We now ask at which strain along [1-100] under uniaxial stress the volume per atom of ZnS (P6_3mc) reaches 19.014 Å³, to within 0.010 Å³, and we answer this with calculations using PBEsol in VASP. We should keep in mind that runs are possible only at -3, -2, -1 and 0 %.

Our first run is made at 0 % and returns 19.242 Å³. So far the result is too high. Physics tells us that stretching a crystal usually gives it more volume, and following that hint we move to −1 %, where the value comes out at 19.164 Å³.

Fitting a straight line to the last two points, we expect the target at about −2.9 %, so the next run is at −3 %, the nearest available setting. It yields 19.008 Å³. The result therefore lies close enough to the target of 19.014 Å³, and we stop after three runs.